Which of 8 films with (100) faces that contain germanium has a net spin moment per atom of 0.982 μB, within 0.030 μB? The net spin moment per atom is computed one candidate at a time with PBE in VASP. All structures had been relaxed with PBEsol before these runs.

The density of states near the Fermi level of every candidate is already known from previous calculations:

```
candidate            crystal structure                     film  DOS within 0.2 eV of the Fermi level (states/eV per atom)
Co3Ru3Si3Ge2Sn(100)                  –  14 Å, Sn at the surface                                                      0.544
Mn2SiGe(100)                      P2_1                   13.7 Å                                                      0.615
LuTi2Ge2Sb(100)                      –   7 Å, Lu at the surface                                                      0.809
Co3PdRu3Si3Ge2(100)                  –  14 Å, Pd at the surface                                                      0.728
MnAlGe(100)                     P4/nmm                    3.8 Å                                                      0.785
Co3Ru3Si3Ge2Pb(100)                  –  14 Å, Pb at the surface                                                      0.571
MnFeGe2(100)                      P2_1                   13.9 Å                                                      0.693
CoRuSiGe(100)                        –  14 Å, Ge at the surface                                                      0.527
```

Earlier results for films with (100) faces that contain germanium show that a higher density of states near the Fermi level mostly goes with a larger net spin moment per atom, which guides the choice here.

First candidate CoRuSiGe(100), result 0.079 μB. Too low. A higher density of states near the Fermi level should help, so the next candidate is MnAlGe(100), with a density of states near the Fermi level of 0.785 states/eV per atom. It gives 0.998 μB. So this one matches 0.982 μB, and the search ends here.